# Strain normal to the plane of TiTaRu2 (P4/mmm) as a function of biaxial strain in the (001) plane

The search determines the biaxial strain in the (001) plane at which the strain normal to the plane of TiTaRu2 (P4/mmm) reaches −1.4 % to within 0.1 %, using r2SCAN calculations in VASP 6.6.1. Results are available solely for -1, -0.5, +0.5 and +1 %.

Run one, at +0.5 %, gives −0.8 %. The result is too high, and because a crystal that is stretched in a plane usually gets thinner across it, the correction points toward +1 %. The run there gives −1.4 %. The result matches the target of −1.4 % within the tolerance, so the search ends after two runs.